Among 12 crystals that contain caesium, the search looks for an effective electron mass of 0.45 mₑ, allowing 0.01 mₑ. Each candidate is calculated separately with SCAN in GPAW.

The table lists the minimum direct gap of every candidate, taken from earlier calculations.

| candidate | structure | minimum direct gap (eV) |
|---|---|---|
| CsTlI2 | P-3m1 | 3.315 |
| CsPbCl3 | cubic perovskite | 2.264 |
| CsBr | CsCl type | 5.183 |
| Cs2NaBiBr6 | Fm-3m | 3.482 |
| Cs2PtC2 | P-3m1 | 1.376 |
| CsI | CsCl type | 4.568 |
| CsCdF3 | cubic perovskite | 5.293 |
| Cs2LiBiBr6 | Fm-3m | 3.497 |
| Cs2SiF6 | Fm-3m | 8.034 |
| CsPbI3 | cubic perovskite | 1.512 |
| CsNaSe | half-Heusler | 2.319 |
| Cs2AgAsCl6 | Fm-3m | 2.547 |

The choice of the next candidate follows a trend from earlier results for crystals that contain caesium: where the minimum direct gap is larger, the effective electron mass is mostly larger as well.

1. Run 1: Cs2LiBiBr6, with an effective electron mass of 0.51 mₑ.
2. The result exceeds the target. Next comes CsPbCl3, whose minimum direct gap is smaller at 2.264 eV. Result: 0.27 mₑ.
3. Fitting a straight line to the last two points places the target near a minimum direct gap of 3.189 eV. CsTlI2, with 3.315 eV, is nearest among those left and yields 0.41 mₑ.
4. Linear estimate from the last two results: a minimum direct gap of about 3.615 eV. The closest remaining candidate is Cs2NaBiBr6, at 3.482 eV. Result: 0.45 mₑ.

The search ends with this crystal.